The target is a minimum direct gap of 1.623 eV for GeSnSe4 (single layer), within 0.008 eV. The setting to vary is the biaxial strain in its plane. Each run uses PBE0@PBE in GPAW. The crystal structures were relaxed beforehand with PBE. Only the following settings can be computed: 0, +0.8, +1.6 and +3.2 %.

We start at 0 %. The result is 1.578 eV. An extreme setting was tried first. The value there is too low. Only one direction is left open. Setting +1.6 % is run next. It yields 1.664 eV. A straight line through the last two runs reaches the target at about +0.84 %. The nearest available setting is +0.8 %. It gives 1.624 eV. This is close enough. The search is complete after three runs.